**Determination of the pressure giving a set mean nearest-neighbour distance for Si2C3 (R3m)**

We seek the pressure that brings the mean nearest-neighbour distance of Si2C3 (R3m) to 1.7181 Å, within 0.0010 Å, using r2SCAN calculations in VASP. Runs can be made only at 0, 3, 6, 9 and 12 GPa.

Starting at 0 GPa: 1.7370 Å. It is known that pressure usually brings the atoms closer together. With the value too high, the search moves to 3 GPa, which gives 1.7305 Å. Estimate (straight line, last two runs): 8.7 GPa. Available setting closest to it: 9 GPa, with 1.7188 Å. That meets the target of 1.7181 Å within the tolerance, so no further run is needed.

All runs described above are listed below in the order in which they were made.

| pressure (GPa) | mean nearest-neighbour distance (Å) |
|---|---|
| 0 | 1.7370 |
| 3 | 1.7305 |
| 9 | 1.7188 |